The question is at which pressure the lattice parameter a of Ta3NbO10 (Amm2) reaches 7.03 Å, within 0.01 Å. It is answered by calculations with PBEsol in VASP. At settings other than 0, 1.5, 3 and 4.5 GPa, no runs could be done.

The calculation at 0 GPa serves as a starting point and gives 7.15 Å.

It is known that pressure usually shortens the lattice parameters. With the current value too high, the search therefore moves to 3 GPa, where the result is 7.07 Å.

By a linear estimate based on the last two runs, the target lies at about 4.5 GPa. The next run is therefore at 4.5 GPa, with the result 7.03 Å.

With this value the tolerance is met, and the search is complete.

The runs described above are listed below in the order in which they were carried out.

```
pressure (GPa)  a (Å)
0                7.15
3                7.07
4.5              7.03
```